The question addressed here is at which strain along [010] under uniaxial stress the volume per atom of AlGaIn2As2N2 (P2) comes to 18.780 Å³, allowing a deviation of 0.007 Å³. Calculations with MACE-MPA-0, run in MACE, are used to answer it. The settings available for runs are -1.6, -0.8, 0, +0.8 and +1.6 %, and each run uses exactly one of them.

The initial run is made at 0 % and gives 18.843 Å³. The value so far was too high, and since stretching a crystal usually gives it more volume, the search moved to −1.6 %, which gave 18.777 Å³. The result falls within the tolerance around the target 18.780 Å³, which ended the search after two runs. An interpolation between the runs places the setting for exactly 18.780 Å³ at about −1.527 %.